For HfSnS4 (single layer), the strain along a shortest lattice vector under uniaxial stress giving a band gap of 0.301 eV (within 0.002 eV) is determined by a series of LDA runs in VASP. No settings other than 0, +1.5, +3 and +4.5 % were considered in the runs.

The first calculation, at 0 %, results in 0.162 eV.

A value that is too low was obtained in the first run, which used the extreme setting. Only one side is therefore left, and +1.5 % is run next, giving 0.285 eV.

The setting is moved on in the same direction to +3 %, as the last step was too short. The result is 0.295 eV.

The target is estimated at about +3.9 % by a straight line through the last two points. A run at +4.5 %, the nearest available setting, gives 0.300 eV.

This result lies within the tolerance, so no further runs are made.